For AlNi (CsCl type), the pressure is varied until the transverse speed of sound equals 3.365 km/s within 0.010 km/s. All runs use PET-OMAD-S in UPET. Calculations are possible at 0, 2.5, 5 and 7.5 GPa and at no other setting.

The first run is made at 0 GPa. Result: 3.186 km/s. An extreme setting was used first and produced a result below the target. Only one side of the range is left to search. 5 GPa gave 3.324 km/s.

The last two runs, joined by a straight line, point to about 6.5 GPa. At 7.5 GPa, the nearest available, 3.390 km/s is obtained. 5 GPa and 7.5 GPa are neighbouring settings. The target of 3.365 km/s lies between their results, but neither is within the tolerance. The closest is 7.5 GPa, with 3.390 km/s. Linear interpolation between the two results puts the target at about 6.6 GPa.